## Picking a crystal by its minimum direct gap among films with (100) faces that contain sulfur

So we have 10 films with (100) faces that contain sulfur to pick from. Target minimum direct gap: 2.68 eV, tolerance 0.07 eV. Calculations are PBEsol in Quantum ESPRESSO 7.5, one crystal at a time.

Each candidate has a known mean nearest-neighbour distance from earlier calculations. They are listed below.

```
candidate	crystal structure	film	mean nearest-neighbour distance (Å)
ZnCd2SeS2(100)	Imm2	4.1 Å	2.34
BaZrS3(100)	Pnma	3.5 Å	2.56
Zn3SeS2(100)	Imm2	9.6 Å	2.30
Pb4TeSeS2(100)	C2/m	21.1 Å	2.88
Cd2HgSe2S(100)	Imm2	6.4 Å	2.55
Zn5TeS4(100)	I-4m2	7.8 Å	2.31
MgHg2Te2S(100)	Imm2	4.5 Å	2.59
Mg2Si2SO5(100)	–	12 Å, S at the surface	1.75
Hg3SeS2(100)	I-4m2	8.4 Å	2.50
LiZnPS4(100)	I-4	11.4 Å	2.12
```

Earlier results on films with (100) faces that contain sulfur tell us something. Mean nearest-neighbour distances and minimum direct gaps mostly move in opposite directions there. A larger mean nearest-neighbour distance points to a smaller minimum direct gap. That guides the search. For MgHg2Te2S(100), the minimum direct gap is 1.02 eV. That's our starting point. Below target. Next is LiZnPS4(100), whose mean nearest-neighbour distance is smaller, at 2.12 Å. We get 2.69 eV. Good. This is the crystal we wanted.